**Screening crystals of space group C2/m for a target quasiparticle mass enhancement**

Which of 11 crystals of space group C2/m has a quasiparticle mass enhancement of 2.75 within 0.07? Quasiparticle mass enhancement is calculated one candidate at a time with PBEsol+DMFT in w2dynamics. Crystal structures relaxed with PBEsol before these calculations. The DMFT results are for the paramagnetic state at 600 K. Earlier calculations give the maximum lasting d-shell moment of each candidate:

```
candidate  max. lasting moment of a d shell (μB)
Hf2Nb4C3                                    0.06
Fe3Ni                                       1.61
CoNi5                                       1.29
Nb2Se5                                      0.01
CoNi4                                       1.14
Nb2Co7                                      0.41
CoRu5Sn6                                    0.98
FeRh2S4                                     0.83
Mn2NiS4                                     1.19
CoCu5                                       1.05
Ti3Co4Ag                                    0.24
```

The search is guided by earlier results for crystals of space group C2/m: where the maximum lasting d-shell moment is larger, the quasiparticle mass enhancement is mostly larger as well.

For Fe3Ni, the first candidate, quasiparticle mass enhancement is 3.25.

Above the target, so a smaller maximum lasting d-shell moment is tried next. Mn2NiS4, at 1.19 μB, gives 2.71.

This crystal is the one looked for, and the search ends here.